For NiPtSi2 (Pmc2_1), we search for the strain along [010] under uniaxial stress that gives a density of 9.72 g/cm³, within 0.01 g/cm³, using PET-OMAD-S as implemented in UPET 0.3.1. We compute this quantity only at -3.6, -2.4, -1.2 and 0 %.

The search begins at 0 %, which yields 9.65 g/cm³. Because stretching a crystal usually lowers its density and the present value is too low, we choose -1.2 % as the next setting. It gives 9.69 g/cm³. A linear estimate from the last two runs puts the target near -2.1 %, so we run at -2.4 %, the closest available setting, and obtain 9.72 g/cm³. The result meets the tolerance, and no further runs are needed.